**Searching films that contain bromine for a wanted value of electron affinity**

We searched among 12 films that contain bromine for one with an electron affinity of 3.29 eV, within 0.07 eV, calculating the electron affinity of one candidate at a time with PBEsol in VASP. Before the search, we gathered the band gap of each candidate from earlier calculations:

\begin{tabular}{lrrr}
\hline
candidate & crystal structure & film & band gap (eV) \\
\hline
Ag5Br2Cl3(100) & Immm & 3.9 Å & 2.277 \\
Ca2Si2As3Br3(010) & Cm & 8.2 Å & 1.128 \\
NaAgBrCl(11-20) & R3m & 8.1 Å & 2.341 \\
AgBr(11-20) & wurtzite & 13.1 Å & 1.462 \\
Na5BrCl4(11-20) & R-3m & 6.0 Å & 3.809 \\
CsPbBr3(100) & I4/mcm & 4.1 Å & 1.870 \\
Tl2BrCl(11-20) & R-3m & 6.8 Å & 1.742 \\
CsRbSiI5Br(010) & Imm2 & 15.9 Å & 0.312 \\
Cs2SeBr6(111) & Fm-3m & 12.3 Å & 1.938 \\
Sn2SbBr(11-20) & P-6m2 & 4.3 Å & 0.293 \\
Zr3Si3Br2N6F4(010) & – & 7 Å, Br at the surface & 2.763 \\
LiAg2BrCl2(11-20) & P3m1 & 5.8 Å & 2.078 \\
\hline
\end{tabular}

For films that contain bromine, earlier results indicated that a larger band gap mostly went with a smaller electron affinity. We used this to choose among the candidates. A first run was made for Sn2SbBr(11-20), giving 4.22 eV. Since the last result was too high, a candidate with a larger band gap was taken. For AgBr(11-20) (1.462 eV), 4.66 eV was obtained. Against expectation, AgBr(11-20) took the result further from the target. This showed that more than band gap was involved, and the search continued. Since the last result was too high, a candidate with a larger band gap was taken. For Zr3Si3Br2N6F4(010) (2.763 eV), 3.03 eV was obtained. A straight line through the last two results put the target at a band gap of about 2.555 eV. Of the remaining candidates, NaAgBrCl(11-20) came nearest, at 2.341 eV, and gave 3.25 eV. This crystal fell within the tolerance, so the search was complete after four runs.